Runs with PBE in VASP were carried out on MoO3 (single layer) to find the biaxial strain in its plane that gives a band gap of 1.989 eV, within 0.020 eV. The runs are limited to -1.5, -0.75, 0, +0.75 and +1.5 %, and no other settings can be calculated.

A first run was made at 0 %, giving 1.876 eV.

This value is too low, and from a single run the direction of the correction cannot be told, so a second run was made at +1.5 %. It gave 2.109 eV.

A linear estimate from the last two runs places the target near +0.73 %. The closest available setting is +0.75 %, where 2.001 eV was obtained.

This agrees with the target of 1.989 eV within the tolerance. The search is therefore completed, after three runs.

The runs reported so far are collected in the following table, in the order in which they were made.

```
strain (%),band gap (eV)
0,1.876
1.5,2.109
0.75,2.001
```